This search covers 13 crystals with the Heusler structure. The goal is a minimum optical phonon frequency of 196.26 cm⁻¹, within 7.00 cm⁻¹. Candidates are calculated one at a time with r2SCAN in VASP.

The following table gives the known mean atomic mass of every candidate.

```
candidate,mean atomic mass (u)
Mg2CdAg,67
MnAlRu2,71
Mg2AuAs,80
Ba2AgSb,126
Ca2AuAs,88
Ba2AuAs,137
AlGaCo2,54
FeRu2Bi,117
Ru2SiGe,76
TiTaRu2,108
TiCo2Hg,92
MgAlRh2,64
Sr2AuAs,112
```

The choice is guided by earlier results for crystals with the Heusler structure. In those, the mean atomic mass and the minimum optical phonon frequency mostly move in opposite directions. A higher mean atomic mass therefore points to a lower minimum optical phonon frequency. The first calculation is for Ca2AuAs. It gives 68.53 cm⁻¹. Too low. We move to a lower mean atomic mass and choose AlGaCo2 (54 u). The result is 242.64 cm⁻¹. A linear estimate from the last two results points to a mean atomic mass near 63 u. The closest remaining candidate is MgAlRh2 (64 u). The result is 200.08 cm⁻¹. The result is close enough to the target. This crystal is the answer.